The question here is which of 12 crystals of space group Pm has a maximum zone-centre phonon frequency without LO shift of 386.3 cm⁻¹, within 20.0 cm⁻¹, where the maximum zone-centre phonon frequency without LO shift is calculated with SevenNet-l3i5 in SevenNet one candidate at a time.

For each candidate, the volume per atom is known from earlier work, and the table below summarises it.

| candidate | volume per atom (Å³) |
|---|---|
| PdIr3Si2Ge2 | 15.241 |
| Zr4Nb2CN5 | 11.980 |
| Sc2AlGaN4 | 12.800 |
| Al3As3N8 | 12.061 |
| Ti2Ni3PtSi2 | 13.021 |
| TiNb3Ru5W | 15.770 |
| MgCd3Sn2O8 | 12.762 |
| Zn2Hg2Se3S | 26.214 |
| Ni3RuSi3Ge | 13.029 |
| TiTaNb2O8 | 11.901 |
| Zr2TiWO8 | 12.434 |
| Pt8Si5Ge3 | 16.056 |

To pick candidates, we rely on what earlier results for crystals of space group Pm show: those with a larger volume per atom mostly have a lower maximum zone-centre phonon frequency without LO shift. Starting with Sc2AlGaN4, the maximum zone-centre phonon frequency without LO shift is 686.3 cm⁻¹. Because the result is too high, we choose TiNb3Ru5W next, whose volume per atom of 15.770 Å³ is larger. Its value is 213.2 cm⁻¹. A linear estimate based on the last two results points to a volume per atom of about 14.683 Å³. Among the candidates still open, PdIr3Si2Ge2 (15.241 Å³) is nearest, giving 376.1 cm⁻¹. This is the crystal we were looking for, so the search ends here, after three runs.